We look for the biaxial strain in the (0001) plane that gives LaLuAl2O6 (R32) a minimum direct gap of 4.917 eV, within 0.010 eV. Each run is a PBE calculation in Quantum ESPRESSO 7.5. Only the settings 0, +1, +2 and +3 % can be used for the runs.

We start at 0 %. The result is 4.985 eV. The result of the first run, at an end setting, is too high. This leaves settings on one side only. So +2 % is the next choice. It gives 4.842 eV. A straight line through the last two points crosses the target near +1.0 %. The closest setting we can run is +1 %. It gives 4.921 eV. This is within the tolerance, so the search ends.

The table below lists all runs in the order in which they were made.

```
strain (%),minimum direct gap (eV)
0,4.985
2,4.842
1,4.921
```